This section determines the biaxial strain in the (001) plane at which Cu3Sn (Pmmn) has a maximum zone-centre phonon frequency without LO shift of 213.8 cm⁻¹, to within 0.9 cm⁻¹, using r2SCAN calculations in the unnamed plane-wave code. Only a fixed set of settings could be run, namely -0.8, 0, +0.8 and +1.6 %.

My first calculation was made at 0 % and gave 219.6 cm⁻¹. Too high a value and no indication of direction led to a second run, at -0.8 %, which yielded 225.7 cm⁻¹.

The last two runs, joined by a straight line, point to about +0.76 %. I therefore calculated at +0.8 % and obtained 213.3 cm⁻¹. Since this value lies within the tolerance, no further runs were needed, and the search took three runs in total.